Here is how I looked for the share of La replaced by Pb that brings the density of LaTe (rock salt) to 6.8 g/cm³, within 0.1 g/cm³. All runs used rev-vdW-DF2 in CP2K. For the setting itself, the options are limited to 0, 25, 50 and 75 %.

Starting at 0 %, the calculation gave 6.5 g/cm³. After the first result came back too low at an end of the range, the search could only go one way. 50 % was next in line and returned 7.1 g/cm³. Going by a straight line through the last two points, about 25 % should hit the target. The nearest setting, 25 %, gave 6.8 g/cm³. With that, the target of 6.8 g/cm³ is met within the tolerance, and the search is done.